# A search by density of states near the Fermi level among crystals with the hcp structure

We search 8 crystals with the hcp structure for a density of states near the Fermi level of 0.195 states/eV per atom, within 0.010 states/eV per atom. The calculations use r2SCAN+D3(BJ) in GPAW. One candidate is done at a time. From earlier calculations, the mean nearest-neighbour distance is known for every candidate. It is listed below.

```
candidate,mean nearest-neighbour distance (Å)
Lu,3.3727
Be,2.2011
Mg,3.1388
Na,3.6846
Cd,2.9612
In,3.2875
Li,3.0279
Tl,3.3782
```

Earlier results for crystals with the hcp structure show a trend. Those with a larger mean nearest-neighbour distance mostly have a higher density of states near the Fermi level. This guides the choice.

For Lu, the first candidate, the calculation gives 1.631 states/eV per atom.

Since the result is too high, the next candidate has a smaller mean nearest-neighbour distance. This is Be, with 2.2011 Å. Its result: 0.054 states/eV per atom.

The result is below the target. So the next pick is Cd, with a larger mean nearest-neighbour distance of 2.9612 Å. It gives 0.194 states/eV per atom.

The tolerance is met, so this is the crystal we wanted.